Here we search 13 crystals of space group Imm2 that contain sulfur for a formation energy of −0.91 eV/atom, to within 0.03 eV/atom. Each candidate is calculated in turn with rev-vdW-DF2, using VASP. From previous calculations, the volume per atom of every candidate is known. The table lists them.

<table>
<tr><th>candidate</th><th>volume per atom (Å³)</th></tr>
<tr><td>TaW3S8</td><td>18.235</td></tr>
<tr><td>WSeS</td><td>19.323</td></tr>
<tr><td>TaVW2S8</td><td>18.130</td></tr>
<tr><td>Mo2SeS3</td><td>18.516</td></tr>
<tr><td>WMo3S8</td><td>17.881</td></tr>
<tr><td>Ge3PbSe2S2</td><td>23.523</td></tr>
<tr><td>VReW2S8</td><td>17.581</td></tr>
<tr><td>WMo3Se2S6</td><td>18.558</td></tr>
<tr><td>Pb4SeS3</td><td>26.666</td></tr>
<tr><td>Ta3NbS8</td><td>19.031</td></tr>
<tr><td>Sn4SeS3</td><td>24.799</td></tr>
<tr><td>VW2SnS8</td><td>18.940</td></tr>
<tr><td>Ge4SeS3</td><td>20.880</td></tr>
</table>

In earlier results for crystals of space group Imm2 that contain sulfur, a higher formation energy mostly came with a larger volume per atom, so the volume per atom serves as a guide.

The search opens with TaW3S8, and the result is −1.02 eV/atom.

Since the value falls short, we turn to WSeS, with a larger volume per atom of 19.323 Å³. The result is −0.76 eV/atom.

Joining the last two results with a straight line suggests a volume per atom near 18.695 Å³. Among those left, WMo3Se2S6 is nearest with 18.558 Å³. It comes out at −0.92 eV/atom.

After three runs, the answer is WMo3Se2S6, whose result of −0.92 eV/atom meets the target of −0.91 eV/atom.